Exercise: choosing from gold-doped crystals that contain nickel by change in volume per atom

Using PBEsol in the unnamed code, we calculated the change in volume per atom of one candidate at a time, looking among 9 gold-doped crystals that contain nickel for a value of 2.53 % within 0.08 %.

Before the search, we gathered the distance to the site's neighbours of each candidate from earlier calculations:

```
candidate,crystal structure,defect,mean distance to neighbours (Å)
NiPd2RuGe2,P-4m2,"Au-doped, cell of 24 atoms",2.91
Fe3Ni13,P-6m2,"Au-doped, cell of 48 atoms",2.55
Ga5Ni,I4/mcm,"Au-doped, cell of 24 atoms",2.70
Co5Ni4,I4/mmm,"Au-doped, cell of 27 atoms",2.53
Ni2Ge,P6_3/mmc,"Au-doped, cell of 36 atoms",2.67
CaNi4O8,R-3m,"Au-doped, cell of 26 atoms",1.99
Al2NiPt,I4/mmm,"Au-doped, cell of 32 atoms",2.80
Ni4W,I4/m,"Au-doped, cell of 30 atoms",2.60
FeNi3,I4/mmm,"Au-doped, cell of 32 atoms",2.55
```

For gold-doped crystals that contain nickel, earlier results indicated that a larger distance to the site's neighbours mostly went with a smaller change in volume per atom. We used this to choose among the candidates.

For the first candidate, Au-doped Ni4W, the calculation gave 2.06 %.

The value lay below the target, so the search moved to a smaller distance to the site's neighbours. For Au-doped Co5Ni4, with 2.53 Å, the calculation gave 2.56 %.

With the value inside the tolerance around the target of 2.53 %, this crystal was the answer, found after two runs.